Target: volume per atom of Re2Mo2Se7S (Cm) equal to 19.987 Å³ within 0.020 Å³, varying strain along [001] under uniaxial stress. Method r2SCAN+D3(BJ), code VASP. The setting can only take the values -1.6, -0.8, 0, +0.8 and +1.6 %.

I began at +1.6 % and got 20.224 Å³. The value so far is too high. Since stretching a crystal usually gives it more volume, the next setting to try is +0.8 %, which gives 20.149 Å³. A straight-line estimate through the last two runs gives about -0.93 %. Running the nearest setting, -0.8 %, yields 19.999 Å³. That is close enough to 19.987 Å³ to be within the tolerance, so no further runs are needed.

For reference, here are the runs in the sequence they were done.

| strain (%) | volume per atom (Å³) |
|---|---|
| 1.6 | 20.224 |
| 0.8 | 20.149 |
| -0.8 | 19.999 |